This search concerns GeSe (Pnma). We want the strain along [010] under uniaxial stress at which its minimum direct gap is 0.81 eV, within 0.01 eV. All runs use PBEsol in VASP. The crystal structures were relaxed beforehand with another method, r2SCAN+rVV10. Only the settings -1, -0.5, 0, +0.5 and +1 % can be used for the runs.

We start at 0 %. The result is 0.76 eV. The result is below the target. To find the direction, we run at +1 %. This gives 0.81 eV. This lies within the tolerance. The search took two runs.